Finding the biaxial strain in the (010) plane that gives Ti3GeO8 (Cmmm) a wanted volume per atom

Question: at what biaxial strain in the (010) plane is the volume per atom of Ti3GeO8 (Cmmm) equal to 10.062 Å³, within 0.040 Å³? Method: PBE calculations with Quantum ESPRESSO 7.5. The choice is limited to -2.4, -1.2, 0, +1.2 and +2.4 %, the only settings at which runs can be made.

We start at 0 % and get 10.457 Å³.
The current value is too high. Since stretching a crystal usually gives it more volume, we choose -2.4 %, and the result is 10.044 Å³.
That is close enough to 10.062 Å³, so we stop.